## Matching a set band gap within crystals of space group P3m1 that contain sulfur

Using r2SCAN in Quantum ESPRESSO, the band gap is calculated candidate by candidate until one of the 12 crystals of space group P3m1 that contain sulfur comes within 0.06 eV of 0.42 eV. The geometries come from an earlier relaxation with PBEsol.

Known values of mean atomic mass for all candidates are listed here.

```
candidate   mean atomic mass (u)
Cd2HgS3                       87
MgBeHgS3                      55
MgZn2Cd3S6                    57
ZnHgS2                        83
HgSiCS                        68
ScCuS2                        43
CdHgS2                        94
CaZn2Cd3S6                    58
NaLiS2                        24
CdZnS2                        60
ZnCdHgS3                      79
LiAlS2                        25
```

Within crystals of space group P3m1 that contain sulfur, earlier results point to a smaller band gap for those with a higher mean atomic mass, in most cases. This serves as a guide in the search.

First in line is ScCuS2, with a band gap of 1.13 eV.

That is too high, so a crystal with a higher mean atomic mass comes next: HgSiCS, with 68 u. It gives 0.44 eV.

This is the crystal that was looked for, so the search ends here.